The question is which of 10 crystals that contain molybdenum reaches a density of 7.0 g/cm³, within 0.3 g/cm³. Candidates are calculated one after another using PBE in VASP.

Each candidate is listed with its mean atomic mass, which is already known.

| candidate | structure | mean atomic mass (u) |
|---|---|---|
| TaMoN2 | C2/m | 76 |
| CuAg2Mo2 | I4mm | 94 |
| AlMoN2 | P-3m1 | 38 |
| CuIrMo2 | Pmm2 | 112 |
| MoSiN2 | P3m1 | 38 |
| Nb2NiWMo4 | P4/mmm | 102 |
| MoTe3O12 | R-3 | 42 |
| Ti2Mo2CN3 | P3m1 | 43 |
| WMo | R3 | 140 |
| Co3Pt3Mo2 | P-4m2 | 119 |

The choice follows earlier results for crystals that contain molybdenum: those with a higher mean atomic mass mostly have a higher density as well. The search begins with TaMoN2, whose density is 12.0 g/cm³. Since the value is too high, AlMoN2 is tried next for its lower mean atomic mass of 38 u. It gives 6.7 g/cm³. That matches the target of 7.0 g/cm³ within the tolerance. Search done after two runs.